The aim was to find, among 10 crystals of space group P4/mmm, a crystal whose volume per atom is 10.2 Å³ to within 0.6 Å³. Each candidate was calculated separately using PET-OMat-S in UPET 0.3.1. Each candidate's mean atomic mass, which was available beforehand, is given below.

```
candidate   mean atomic mass (u)
KLaHf2Se6                    101
Ti2Al12WMo                    44
SmY                          120
Nb5WMo4                      103
GaFe2Co                       60
PrAlSO2                       46
LuCd2Pt                      149
NiAg2Ru                       94
Ti2CN                         30
Hg3SnTe2S2                   130
```

For crystals of space group P4/mmm, previous results indicate that the mean atomic mass and the volume per atom tend to rise together: where the mean atomic mass is higher, the volume per atom is mostly larger as well. This informs the order of candidates. Starting with NiAg2Ru, the result is 15.0 Å³. That is too high, so the next candidate should have a lower mean atomic mass: GaFe2Co, at 60 u. It gave 12.0 Å³. A linear estimate from the last two results points to a mean atomic mass near 40 u. The closest remaining candidate is Ti2Al12WMo, at 44 u, which gives 15.4 Å³. For Ti2Al12WMo, the outcome departed from the target instead of approaching it, indicating that the mean atomic mass is only a rough guide. Since the result is above the target, I chose a crystal with a lower mean atomic mass, namely Ti2CN (30 u), which gave 9.9 Å³. This is the crystal in question, and the search ends after four runs.